Worked example: the strain along [0001] under uniaxial stress at which Y2SeO2 (P-3m1) reaches a given band gap

The task is to find the strain along [0001] under uniaxial stress at which Y2SeO2 (P-3m1) has a band gap of 2.144 eV, within 0.010 eV. Each trial is a PBEsol calculation in Elk 10.4.9. It should be borne in mind that the atomic positions and cell shapes come from a prior relaxation with PBE. Runs are available at -2, -1, 0, +1 and +2 % only, so the answer must be sought among these settings.

At 0 % the calculation gives 2.039 eV. This is too low, and a single run cannot tell us which way to go, so a second run is made at -1 %. It gives 2.111 eV. We moved in the right direction but fell short, and the next run is therefore at -2 %. It yields 2.181 eV. The target of 2.144 eV lies between the results for -2 % and -1 %, which are neighbouring settings, but neither result is within the tolerance. The closer of the two is -1 %, with 2.111 eV. A straight line between the two results reaches the target at about -1.5 %.